We seek the share of O replaced by N that brings the lattice parameter c of Si2GeO6 (C2) to 5.573 Å, within 0.002 Å, using MACE-MPA-0 calculations in MACE 0.3.16. Given: calculations can be carried out at 0, 2.78, 4.17 and 16.67 % and at no intermediate or further setting.

First run, at 0 %: 5.566 Å. The starting setting was at one end of the range, and it fell short. Hence only settings on the opposite side are left, and 2.78 % is tried next, giving 5.578 Å. Between 0 % and 2.78 % there is no further setting, and the target of 5.573 Å lies between their results. Neither result is within the tolerance. The best available is 2.78 %, which gives 5.578 Å. Interpolating linearly gives an estimate of about 1.6 % for the target.